On the strain along [001] under uniaxial stress required for a given band gap of Ga3AlAs4 (Cm)

For Ga3AlAs4 (Cm), the strain along [001] under uniaxial stress is sought at which the band gap comes to 0.487 eV, within 0.010 eV. Each run is a calculation with PBEsol in VASP. The set of settings at which calculations were possible is limited to 0, +1.5, +3 and +4.5 %.

A first run is made at 0 %, giving 0.649 eV. A value that is too high at an extreme setting leaves only one direction open. Accordingly, +1.5 % was examined next, and it gave 0.574 eV.

Drawing a straight line through the two most recent results suggests about +3.2 %. The run is therefore made at +3 %, the nearest available setting, and yields 0.489 eV. Since this agrees with the target of 0.487 eV to within the tolerance, the search concludes after three runs.